For Pd2SiGe (Pmc2_1), a density of 8.786 g/cm³ is targeted, with a tolerance of 0.020 g/cm³. The biaxial strain in the (001) plane is varied, and each setting is calculated with PET-OMAD-S in UPET. The calculations are available only at the following settings: -3, -1.5, 0, +1.5 and +3 %.

A first calculation is made at 0 %. It yields 8.579 g/cm³. The value obtained so far was too low. It is known that stretching a crystal usually lowers its density. The next run therefore used -1.5 %, on the side this points to. It gave 8.687 g/cm³. A straight line through the last two runs reaches the target at about -2.9 %. The nearest available setting is -3 %, which gives 8.797 g/cm³. This result lies within the tolerance, so the search ends here.